Which of the crystals of three elements has the desired elastic constant C11?

The question is which of 13 crystals of three elements has an elastic constant C11 of 109.00 GPa, within 10.00 GPa. The elastic constant C11 was calculated for one candidate at a time, with SevenNet-l3i5 in SevenNet. For each candidate, the volume per atom from earlier calculations is as follows.

```
candidate         structure  volume per atom (Å³)
Zn2SeS                P-4m2                  21.9
HfGeO3     cubic perovskite                  13.7
Al5In2Sb7             I-4m2                  32.0
Hf3TiC4                R-3m                  12.0
YAlO3                   R32                  11.7
FePd6Pt              P4/mmm                  15.0
Ni2AgSn2               P3m1                  17.4
In3SbAs2               P3m1                  32.0
Al6As5P                P3m1                  23.0
CoCu2Au               F-43m                  13.4
Mo3SiC4               P-43m                  12.1
MnNi2Si             Heusler                  11.5
ZrWC                   P3m1                  14.6
```

Among crystals of three elements, a larger volume per atom has generally gone together with a lower elastic constant C11 in earlier results. The selection here is guided accordingly.

Starting with Mo3SiC4, the result is 244.68 GPa.

The value is too high. Moving to a larger volume per atom, the next candidate was Zn2SeS, with 21.9 Å³, and it gave 106.18 GPa.

This is the crystal in question, and the search ends after two runs.